This section seeks the pressure for which Si2Ge5Sn (R3m) attains a density of 4.895 g/cm³, allowing a deviation of 0.020 g/cm³. The density is calculated with PBE using VASP. Runs were possible at 0, 1.5, 3 and 4.5 GPa only, and the discussion below is confined to these settings.

As a starting point, the calculation at 0 GPa gives 4.578 g/cm³. At 1.5 GPa, the calculation gives 4.688 g/cm³. This setting was selected because the preceding value was too low and because pressure raises the density.

From the last two runs, a linear estimate gives about 4.3 GPa. Of the available settings, 4.5 GPa lies closest, and it yields 4.883 g/cm³. The deviation from the target is within the tolerance. The search is accordingly complete after three runs.